In this exercise, the strain along [100] under uniaxial stress is varied until the uniaxial stress of Cu2GeO4 (I4_1/amd) lies within 0.4 GPa of −4.1 GPa. The uniaxial stress is calculated with PET-OMat-S in UPET. For this exercise, the available settings are limited to -2, -1, +1 and +2 %.

At −1 %, the first run gives −2.1 GPa.

So far the result is too high, and it is known that more stretching needs more tensile stress. The search therefore continues with −2 % and obtains −4.2 GPa.

Since this is within the tolerance, no further runs are needed. In total the search took two runs.

If one interpolates between the runs, −4.1 GPa itself falls at about −1.95 %.